At which pressure does the density of NbAlRu2 (Heusler) reach 9.520 g/cm³, within 0.020 g/cm³? Calculations with PBEsol in GPAW answer this. We can compute the crystal only at 0, 3, 6, 9 and 12 GPa.

At 3 GPa, the calculation returns 9.417 g/cm³. So far the result is too low, and physics points the way: pressure raises the density. The search therefore tries 9 GPa and obtains 9.626 g/cm³. A straight line through the last two runs reaches the target at about 6.0 GPa. The nearest available setting is 6 GPa, and it gives 9.524 g/cm³. The value falls inside the tolerance around the target, which ends the search after three runs.